Among 10 crystals that contain zirconium, one with a density of 7.17 g/cm³ to within 0.30 g/cm³ was sought. Candidates were calculated one at a time with PBEsol in GPAW 26.7.0. The table that follows gives the mean atomic mass of each candidate, known in advance.

```json
[
  {"candidate": "ZrNi2PtSi4", "structure": "Pm", "mean atomic mass (u)": 65},
  {"candidate": "ZrTi2Si3O12", "structure": "P1", "mean atomic mass (u)": 26},
  {"candidate": "Sr2ZrOsO6", "structure": "P4/mmm", "mean atomic mass (u)": 55},
  {"candidate": "ZrHf2CN2", "structure": "I4/mmm", "mean atomic mass (u)": 81},
  {"candidate": "Zr2HfIn3C6", "structure": "Pm", "mean atomic mass (u)": 65},
  {"candidate": "ZrCo3", "structure": "Cu3Au type", "mean atomic mass (u)": 67},
  {"candidate": "ZrW5N6", "structure": "C2/m", "mean atomic mass (u)": 91},
  {"candidate": "ZrNbC2", "structure": "R-3m", "mean atomic mass (u)": 52},
  {"candidate": "Zr5SiN8", "structure": "F-43m", "mean atomic mass (u)": 43},
  {"candidate": "CaZrAl2O6", "structure": "P4/mmm", "mean atomic mass (u)": 28}
]
```

Since, for crystals that contain zirconium, a higher mean atomic mass has mostly been found together with a higher density, this trend served as a guide for the choice.

Calculation starts with Zr5SiN8, which gives 5.67 g/cm³. Since the value is below the target, the next choice is ZrNbC2, whose mean atomic mass is higher at 52 u. The result is 7.35 g/cm³. This crystal is therefore the one sought, and the search ends here.